The task is to pick out, from 13 crystals that contain nitrogen, one that has a minimum direct gap of 1.761 eV within 0.100 eV. We calculate the minimum direct gap for a single candidate at a time with vdW-DF3-opt1, run in Quantum ESPRESSO. Earlier calculations have already provided the mean nearest-neighbour distance for every candidate, as shown in the table below.

\begin{tabular}{lrr}
\hline
candidate & structure & mean nearest-neighbour distance (Å) \\
\hline
Mg2SbN3 & Cmc2\_1 & 2.018 \\
GaN & P4\_2/mnm & 1.921 \\
Mg2PN3 & Cmc2\_1 & 1.787 \\
InAlN2 & Pmc2\_1 & 1.965 \\
ZrZnN2 & P3m1 & 2.031 \\
AlBN2 & Pmc2\_1 & 1.663 \\
ZnAlNO & Pmc2\_1 & 1.870 \\
MgScNO & P4/mmm & 2.179 \\
ZrCdN2 & P3m1 & 2.185 \\
H5C5N3O & P-1 & 1.161 \\
GaN & wurtzite & 1.951 \\
ZnGaNO & Pmc2\_1 & 1.921 \\
Mg2AsN3 & Cmc2\_1 & 1.895 \\
\hline
\end{tabular}

We can let earlier results guide the search. Among crystals that contain nitrogen, those with a larger mean nearest-neighbour distance have mostly shown a smaller minimum direct gap.

To get started, we calculate AlBN2 and obtain 4.596 eV. The result is too high. Following our rule, we turn to ZrCdN2, which has a larger mean nearest-neighbour distance of 2.185 Å, and obtain 1.258 eV. From a linear estimate based on the last two results, the target lies at a mean nearest-neighbour distance of about 2.106 Å. Among those left, MgScNO is nearest (2.179 Å) and gives 0.826 eV. For MgScNO the rule of thumb fails, since the value moved away from the target. We keep in mind that the mean nearest-neighbour distance is not all that counts and continue. Since the result is too low, the next candidate should have a smaller mean nearest-neighbour distance. InAlN2, at 1.965 Å, gives 1.335 eV. A linear estimate from the last two results gives a mean nearest-neighbour distance of about 1.786 Å. The closest remaining candidate is Mg2PN3, at 1.787 Å. The result is 4.461 eV. Estimate by straight line: mean nearest-neighbour distance ≈ 1.941 Å. Next GaN (wurtzite) (1.951 Å): 1.779 eV. Since this result falls within the tolerance, we have found the crystal that matches 1.761 eV, after six runs.